**Target minimum direct gap: a search over crystals that contain silicon**

Target: a minimum direct gap of 8.8 eV, within 0.3 eV. Candidates: 13 crystals that contain silicon. Each is calculated with PBE0@PBE in GPAW, one at a time. The geometries used here come from a prior PBE relaxation. The mean atomic mass of each candidate is already known. It is listed below.

```json
[
  {"candidate": "SiSb2O5 (Cmc2_1)", "mean atomic mass (u)": 44.0},
  {"candidate": "SiO2 (P6_422)", "mean atomic mass (u)": 20.0},
  {"candidate": "Si13Ge3 (Pm)", "mean atomic mass (u)": 36.4},
  {"candidate": "Si3GeO8 (P2/m)", "mean atomic mass (u)": 23.7},
  {"candidate": "Si3SnO8 (Immm)", "mean atomic mass (u)": 27.6},
  {"candidate": "SnSiO4 (F-43m)", "mean atomic mass (u)": 35.1},
  {"candidate": "Si2CO6 (C2)", "mean atomic mass (u)": 18.2},
  {"candidate": "Si5GeN8 (R-3m)", "mean atomic mass (u)": 23.2},
  {"candidate": "Mg2SiSnAs4 (C2)", "mean atomic mass (u)": 61.9},
  {"candidate": "Si2Sn (C2/m)", "mean atomic mass (u)": 58.3},
  {"candidate": "SiO2 (P6_3/mmc)", "mean atomic mass (u)": 20.0},
  {"candidate": "SiGeO4 (C222_1)", "mean atomic mass (u)": 27.5},
  {"candidate": "Si3Ge3N8 (C2)", "mean atomic mass (u)": 29.6}
]
```

Earlier results for crystals that contain silicon show that those with a higher mean atomic mass mostly have a smaller minimum direct gap. This guides the choice. The first candidate is Si3GeO8. Its minimum direct gap comes out at 6.3 eV. Too low. Next is Si2CO6, whose mean atomic mass is lower at 18.2 u. The result is 8.9 eV. This crystal is the one that was looked for.